The question addressed here is the share of Sb replaced by As needed for the lattice parameter a of Sb (R-3m) to reach 4.02 Å within 0.03 Å. It is answered by PET-OMat-S calculations run in UPET. Calculations are available only at 0, 25, 50, 75 and 100 %.

The search starts at 25 %, where the result is 4.28 Å.

Since the result is too high and its dependence on the setting is not yet known, a second run follows at 50 %. It yields 4.11 Å.

Since the last step did not go far enough, the setting is advanced to 75 %, which yields 4.00 Å.

The result is close enough to 4.02 Å to lie within the tolerance, so the search stops here.

An interpolation between the calculated points puts exactly 4.02 Å at about 70.5 %.

For reference, the runs described above are listed below in the sequence in which they were made.

```json
[
  {"share replaced (%)": 25, "a (Å)": 4.28},
  {"share replaced (%)": 50, "a (Å)": 4.11},
  {"share replaced (%)": 75, "a (Å)": 4.00}
]
```